Selecting one of the films that contain germanium by its work function

Among 11 films that contain germanium, we look for one with a work function of 3.07 eV ± 0.03 eV. Candidates are calculated one by one with LDA in the unnamed code. The table lists the mean nearest-neighbour distance of each candidate, taken from earlier calculations.

| candidate | crystal structure | film | mean nearest-neighbour distance (Å) |
|---|---|---|---|
| TaGeAs(0001) | – | 9 Å, As at the surface | 2.61 |
| AlNi3Ge2(100) | – | 8 Å, Al at the surface | 2.31 |
| NiGe(100) | – | 8 Å, Ge at the surface | 2.32 |
| Ni2SiGe(100) | – | 9 Å, Ge at the surface | 2.30 |
| TaGeC2(10-10) | P6_3mc | 14.1 Å | 1.97 |
| NiPtSiGe(100) | P2_1 | 10.8 Å | 2.32 |
| Pa3Ge2C4(001) | – | 9 Å, Ge at the surface | 1.97 |
| BaGe2Sn(001) | Cmcm | 5.2 Å | 2.83 |
| WSiGe(010) | Cmmm | 8.0 Å | 2.53 |
| TaAlGe(0001) | – | 9 Å, Al at the surface | 2.61 |
| Pt2SiGe(010) | Pmc2_1 | 6.0 Å | 2.35 |

In earlier results on films that contain germanium, the work function was mostly smaller for those with a larger mean nearest-neighbour distance. This trend guides the choice.

1. The first candidate is Pt2SiGe(010), with a work function of 5.03 eV.
2. The result lies above the target. A crystal with a larger mean nearest-neighbour distance comes next, TaGeAs(0001) (2.61 Å), and gives 4.69 eV.
3. Since the value exceeds the target, we pick BaGe2Sn(001), with a larger mean nearest-neighbour distance of 2.83 Å. Its result is 3.06 eV.

With this result, the crystal fits the target of 3.07 eV, and no further candidates are needed. The search took three runs.